# Biaxial strain in the (11-20) plane as a control on the volume per atom of CsLaS2 (R-3m)

The target is a volume per atom of 32.738 Å³ for CsLaS2 (R-3m), within 0.060 Å³. We calculate with PET-OMat-S in UPET to locate the biaxial strain in the (11-20) plane that gives it. Runs are available at -0.8, 0, +0.8 and +1.6 % and at no other setting.

A first calculation at 0 % gives 33.079 Å³. It is known that stretching a crystal usually gives it more volume. As the present result is too high, the search continues with -0.8 % and finds 32.722 Å³. With this the search reaches 32.738 Å³ within the tolerance and stops.